This part records a search among 10 films that contain antimony for an ionisation energy of 4.31 eV, within 0.03 eV. Each candidate was calculated on its own with PBE in GPAW. All structures come from an earlier relaxation with LDA, and I used them as they were. Each candidate's band gap is known from earlier calculations and is given in the following table.

| candidate | crystal structure | film | band gap (eV) |
|---|---|---|---|
| In3SbP2(110) | – | 12 Å, Sb at the surface | 0.4 |
| Ga3SbP2(11-20) | P3m1 | 7.9 Å | 0.9 |
| AlGa2Sb3(11-20) | P3m1 | 4.3 Å | 1.2 |
| Ga4BiSbP2(11-20) | – | 8 Å, Bi at the surface | 0.8 |
| Ga3SbAs2(10-10) | – | 10 Å, Sb at the surface | 0.3 |
| GaBSbAs(11-20) | R3m | 7.6 Å | 0.6 |
| Si15Sb2N18(0001) | – | 7 Å, Sb at the surface | 1.6 |
| Ge2Sb2Se5(010) | Cm | 11.2 Å | 0.5 |
| GaSb(11-20) | wurtzite | 12.8 Å | 0.7 |
| LiZnSb(11-20) | P6_3mc | 6.5 Å | 0.3 |

Among films that contain antimony, the earlier calculations mostly pair a larger band gap with a higher ionisation energy. I applied this rule only to films that contain antimony when choosing the next candidate.

1. For the first candidate, Ga4BiSbP2(11-20), I obtained 4.57 eV.
2. That is too high, so I moved to a crystal with a smaller band gap: Ge2Sb2Se5(010), at 0.5 eV. It gave 4.29 eV.

That matches the target of 4.31 eV within the tolerance, which makes this crystal the one sought. The search took two runs.